# Matching a wanted effective hole mass in YIn4N5 (I4/m) by changing the biaxial strain in the (001) plane

The task is to find the biaxial strain in the (001) plane at which YIn4N5 (I4/m) has an effective hole mass of 0.642 mₑ, within 0.002 mₑ. I use mBJ calculations in VASP 6.6.1 for it. I relaxed the crystal structures beforehand with r2SCAN, a different method from the one behind these values. I can run the calculations at -1.5, -0.75, 0, +0.75 and +1.5 % and at no other settings.

At 0 %, the first run comes out at 0.654 mₑ. Too high so far, and one point does not show which way to move. A second run at +0.75 % gives 0.643 mₑ. This lies within the tolerance, so I stop the search.